The question was at which biaxial strain in the (100) plane the volume per atom of MnCo6Pt (P4/mmm) reached 11.03 Å³, within 0.02 Å³. It was answered with PBEsol calculations in GPAW 26.7.0. Runs were available for -0.75, 0, +0.75 and +1.5 %, and only for these.

The search began at +1.5 %, which gave 11.22 Å³.

It is known that stretching a crystal usually gives it more volume. With the value too high, +0.75 % was chosen next and gave 11.13 Å³.

A straight line through the last two runs reached the target at about -0.08 %. The nearest available setting was 0 %, which gave 11.03 Å³.

The search ended here, since the result was within the tolerance.